# Finding the strain along [11-20] under uniaxial stress that gives TiVN2 (R-3m) a target quasiparticle mass enhancement

This search asks at which strain along [11-20] under uniaxial stress the quasiparticle mass enhancement of TiVN2 (R-3m) reaches 1.712, within 0.020. PBEsol+DMFT calculations in w2dynamics answer it. A prior relaxation with r2SCAN provides the crystal structures for these calculations. DMFT describes the paramagnet at 600 K. Runs exist only at the following settings: -2.4, -1.2, 0, +1.2 and +2.4 %.

Starting at +1.2 %, the calculation gives 1.920. The value lies above the target. A single run cannot tell the direction, so we try +2.4 % next and obtain 2.039. A straight line through the last two runs reaches the target at about -0.9 %. The nearest available setting is -1.2 %, which gives 1.782. From a linear estimate through the last two points, the target lies near -2.2 %. We take -2.4 %, the nearest setting, and get 1.722. The target, 1.712, is reached within the tolerance, and the search stops.